Among 9 films that contain gallium, the aim is to find one whose minimum direct gap equals 3.23 eV to within 0.09 eV. Candidates are calculated one after another with PBEsol in VASP. Earlier calculations give the mean nearest-neighbour distance of each candidate, listed in the following table.

```
candidate	crystal structure	film	mean nearest-neighbour distance (Å)
ScGaO3(100)	C2/m	18.8 Å	1.886
GaPO4(100)	I-4	7.4 Å	1.590
Ga2InP3(100)	Imm2	7.9 Å	2.366
Al3Ga2Sb4P(11-20)	R3m	4.2 Å	2.521
Al2GaN3(010)	Imm2	14.1 Å	1.873
AlGa5P6(010)	Cm	5.8 Å	2.335
Ga3InSbAs3(010)	Cm	8.3 Å	2.492
GaInO3(0001)	R-3	9.4 Å	1.986
AlGaSbP(11-20)	P3m1	4.1 Å	2.376
```

For films that contain gallium, earlier results indicate that the mean nearest-neighbour distance and the minimum direct gap mostly move in opposite directions: a larger mean nearest-neighbour distance tends to accompany a smaller value of minimum direct gap. The choice of candidates follows this.

The search starts with Ga3InSbAs3(010), whose minimum direct gap comes out as 1.04 eV. To raise the value, the next candidate is Al2GaN3(010), with a smaller mean nearest-neighbour distance of 1.873 Å. Its result is 2.53 eV. This result is too low, so the next candidate has a smaller mean nearest-neighbour distance: GaPO4(100), with 1.590 Å. It gives 3.19 eV. With this result the search for a crystal matching 3.23 eV is complete.